The task: find the biaxial strain in the (0001) plane at which KBrO3 (R3m) has a band gap of 5.939 eV, within 0.010 eV. We use GLLB-SC in GPAW for each run. The crystal structures were relaxed beforehand with a different method, r2SCAN. Only a fixed set of settings can be run: 0, +1.2, +2.4 and +3.6 %.

The first try is at 0 %, and it gives 5.772 eV.

The first run sat at one end of the settings, and the value was too low. There is nowhere to go but the other way. So the next run uses +2.4 %, which gives 5.939 eV. That is within the tolerance, so the search stops here.